# Search among calcium vacancies in crystals that contain oxygen for a given defect formation energy

One candidate at a time, the defect formation energy of 8 calcium vacancies in crystals that contain oxygen is calculated with r2SCAN in VASP until one lies within 0.200 eV of 10.966 eV. Earlier calculations give the outward shift of the neighbours of each candidate, as listed below.

```
candidate  crystal structure                                       defect  mean outward shift of neighbours (Å)
CaLi2SiO4              I-42m                 Ca vacancy, cell of 31 atoms                                  0.12
SrCaTi2O6              I-42m                 Ca vacancy, cell of 39 atoms                                  0.18
KCaCO3F                P-6m2                 Ca vacancy, cell of 27 atoms                                  0.10
CaCd3O4               P4/mmm                 Ca vacancy, cell of 31 atoms                                  0.14
CaSeO4                I4_1/a                 Ca vacancy, cell of 23 atoms                                  0.05
CaCO3                   R-3c                 Ca vacancy, cell of 39 atoms                                  0.14
Ca4Sb2O               I4/mmm  Ca vacancy (10-fold site), cell of 34 atoms                                  0.34
CaPd3O4                Pm-3n                 Ca vacancy, cell of 31 atoms                                  0.11
```

The choice draws on earlier results for calcium vacancies in crystals that contain oxygen: those with a larger outward shift of the neighbours mostly show a lower defect formation energy. For the Ca vacancy in CaCd3O4, the first candidate, the defect formation energy comes out as 9.102 eV. Too low. Next comes the Ca vacancy in KCaCO3F, whose outward shift of the neighbours is smaller, at 0.10 Å, and its result is 11.058 eV. With this result, the crystal sought has been found.